We want the pressure at which Pb (fcc) has a lattice parameter a of 4.8583 Å, with a tolerance of 0.0050 Å. Each run is a PBEsol calculation in VASP 6.6.1. Runs can be done at 0, 1, 2 and 3 GPa, and at no other setting.

Run 1 is at 2 GPa and gives 4.8727 Å.

The next run uses 3 GPa and gives 4.8459 Å. This choice follows from two facts: the value so far is too high, and pressure usually shortens the lattice parameters.

The target of 4.8583 Å lies between the results of 2 GPa and 3 GPa. These two settings are neighbours, so there is nothing left to try between them, and neither result is within the tolerance. The closer result belongs to 3 GPa, at 4.8459 Å. By linear interpolation, the target would be reached at about 2.5 GPa.